### Looking through crystals that contain aluminium for the right volume per atom

The question was which of 11 crystals that contain aluminium had a volume per atom of 34.497 Å³, within 0.700 Å³. We calculated the volume per atom one candidate at a time, with MACE-MPA-0 in MACE 0.3.16.

For every candidate the mean atomic mass was on hand from the start, listed in the table below.

```
candidate,structure,mean atomic mass (u)
Sc3AlGaN5,Cm,30
Lu2ScAlO6,P-6m2,52
Al5InAsN5,P3m1,33
LiAlSe2,R3m,48
Al2P3H3O9,P6_3/m,17
Al2Ga4SbPN4,Cm,45
InAlN2,P-4m2,42
AlInSbAs,Pmn2_1,85
AlIn3Sb4,P3m1,107
YScAl2O6,I-42m,28
TiAl2BiO6,R32,41
```

Earlier work on crystals that contain aluminium had shown that a higher mean atomic mass mostly meant a larger volume per atom, so we chose accordingly.

1. Our first calculation was for AlInSbAs and gave a volume per atom of 28.960 Å³.
2. The value was too low. Next came AlIn3Sb4, a crystal with a higher mean atomic mass (107 u), and it gave 34.499 Å³.

So this crystal was the one, and the search ended.